The target is a mean nearest-neighbour distance of 3.0421 Å for Pb2SeS (R-3m), within 0.0007 Å. The setting to vary is the biaxial strain in the (11-20) plane. Each run uses PBE in VASP 6.6.1. The available settings are 0, +1, +2 and +3 %, and no others.

We begin at 0 % and get 3.0369 Å. The result is too low. Recall that stretching a crystal usually moves its atoms apart. We therefore try +1 % and get 3.0402 Å. From the last two runs, a straight line puts the target at about +1.6 %. The nearest setting is +2 %. There we get 3.0437 Å. The search ends without a match. 3.0421 Å falls between the results of the neighbouring settings +1 % and +2 %, but neither is within the tolerance. The closest is +2 %, at 3.0437 Å. Interpolating in a straight line gives about +1.5 %.